The question was at which biaxial strain in its plane the ionisation energy of Sc2Ge2Se5 (single layer) reaches 5.6 eV, within 0.1 eV. It was answered by calculations with HSE06 in VASP. All structures used here had first been relaxed with LDA. Only -1, 0, +1 and +2 % are available as settings for these runs.

The search was started at 0 %, where 5.8 eV was obtained. Too high a value was obtained, and one run does not show which way to go. A second run at +2 % gave 6.0 eV. Going in the other direction, a run at -1 % was made, giving 5.6 eV. With this result the target of 5.6 eV is reached within the tolerance, and the search was ended after three runs.

Below, each of the runs is listed in the order in which it was done.

```
strain (%),ionisation energy (eV)
0,5.8
2,6.0
-1,5.6
```